We have been working through 8 films with (10-11) faces to find one with a band gap of 0.896 eV, within 0.100 eV, by calculating the band gap of each candidate in turn with PBE in GPAW. Earlier calculations have already given the mean nearest-neighbour distance for every candidate, and these values are collected in the following table.

```
candidate	crystal structure	film	mean nearest-neighbour distance (Å)
Te(10-11)	P3_121	18.9 Å	2.8575
MgSiO3(10-11)	R-3	7.9 Å	1.7881
TiO2(10-11)	P3_121	7.8 Å	1.8207
Bi(10-11)	R-3m	11.3 Å	3.1211
In(10-11)	R-3m	5.8 Å	3.2504
Li3Bi(10-11)	P6_3/mmc	11.2 Å	2.7312
SrAg4As2(10-11)	R-3m	7.9 Å	2.6993
BaCd2As2(10-11)	P-3m1	3.5 Å	2.8087
```

Earlier results for films with (10-11) faces show that those with a larger mean nearest-neighbour distance mostly have a smaller band gap, and this was used to guide the choice of candidates.

We began with Bi(10-11) and obtained a band gap of 0.000 eV. This is too low, so we turned next to a crystal with a smaller mean nearest-neighbour distance, namely BaCd2As2(10-11), whose mean nearest-neighbour distance is 2.8087 Å. It gave 0.878 eV. That matches the target of 0.896 eV, and the search was complete.